Finding a crystal with a set band gap among crystals that contain zinc

This section searches 14 crystals that contain zinc for a band gap of 0.877 eV, within 0.100 eV. Each candidate is calculated in turn with r2SCAN+rVV10 in the unnamed plane-wave code. Atomic positions and cells were relaxed beforehand with PBE.

Each candidate appears below with its known mean atomic mass.

```
candidate            mean atomic mass (u)
MgZn2O3 (P2_1/m)                    33.84
Li2Zn2GaSb (Pm)                     56.02
MgZn2O3 (P2/m)                      33.84
MnZnF4 (P4/mmm)                     32.72
Zn4Cd3HgSe8 (R3m)                   89.44
Zn2Al3GaO8 (Cm)                     29.24
Mn3Zn2Cr3C2 (P-4m2)                 47.56
NbVZnCdO7 (P1)                      39.42
TiZn2Ni2Au (P4mm)                   82.16
ZrHfZn2O6 (P4/mmm)                  49.65
HgZnTe2 (R3m)                      130.29
ZnCrAlS4 (Imma)                     38.94
Zn2CdHgSe4 (Pm)                     94.96
ZnCr2S4 (spinel)                    42.52
```

Within crystals that contain zinc, the band gap is mostly smaller where the mean atomic mass is higher. This rule from earlier results directs the search.

The first candidate is ZrHfZn2O6. Its band gap comes out as 0.000 eV.

This is below the target. The next crystal is Zn2Al3GaO8, whose mean atomic mass of 29.24 u is lower. It gives 2.711 eV.

The straight line through the last two results points to a mean atomic mass of about 43.05 u. The next candidate is ZnCr2S4, at 42.52 u. Its value is 0.932 eV.

This is within the tolerance. This crystal is the one sought.